The task in this entry is to find the pressure at which the minimum direct gap of AlGa2In3N6 (Cm) comes to 0.81 eV, with a tolerance of 0.01 eV. I use PBE in ABINIT. For this question I am restricted to runs at 0, 4, 8 and 12 GPa.

At 0 GPa the result is 0.55 eV. I began at an extreme setting, and the value came out too low. That leaves the settings on a single side, and of these I take 8 GPa next. The result is 0.74 eV. From the last two runs, a straight line points to about 10.9 GPa. At 12 GPa, the nearest available setting, the result is 0.81 eV. This meets the target of 0.81 eV within the tolerance, so no further run is needed.